For CaZn2Sb2 (P-3m1), the question is which pressure gives a lattice parameter c of 7.25 Å within 0.02 Å. Each run is a PBE calculation in GPAW. The answer is limited to the computed settings, which are 0, 2, 4 and 6 GPa.

A first calculation at 0 GPa yields 7.47 Å. The last result is too high. As pressure usually shortens the lattice parameters, the next candidate is 4 GPa, whose run gives 7.24 Å. The result meets the target of 7.25 Å within the tolerance. The search is complete.